Runs with SevenNet-l3i5 in SevenNet are made on 14 crystals of three elements, one candidate at a time, to find one with a maximum zone-centre phonon frequency without LO shift of 581.2 cm⁻¹ to within 20.0 cm⁻¹.

The volume per atom of each candidate is known from earlier calculations:

| candidate | structure | volume per atom (Å³) |
|---|---|---|
| Pt4Si3Ge | Pmn2_1 | 15.835 |
| MgNb2O6 | P4_2/mnm | 11.910 |
| CuAg2Sb | Pmm2 | 18.472 |
| TiNbO4 | P-4m2 | 10.599 |
| Ag2PdSn | Pm | 18.274 |
| ErYAg6 | R-3m | 20.827 |
| Y3CF5 | P-62m | 14.402 |
| InCuO2 | R-3m | 14.188 |
| HfNbO4 | I4_1md | 12.570 |
| Cs4KF5 | C2/m | 26.961 |
| NaLiTe2 | P3m1 | 28.596 |
| AlInO3 | R3c | 10.560 |
| LaAsO4 | Cmc2_1 | 12.865 |
| FeCoTe2 | Imm2 | 17.390 |

Previous results suggest that, for crystals of three elements, the maximum zone-centre phonon frequency without LO shift is mostly lower where the volume per atom is larger. Candidates are picked with this in mind. Starting with ErYAg6: 151.2 cm⁻¹. That is too low, so a crystal with a smaller volume per atom is next: TiNbO4, whose volume per atom is 10.599 Å³. It gives 568.3 cm⁻¹. This is the crystal we were looking for, so the search stops here.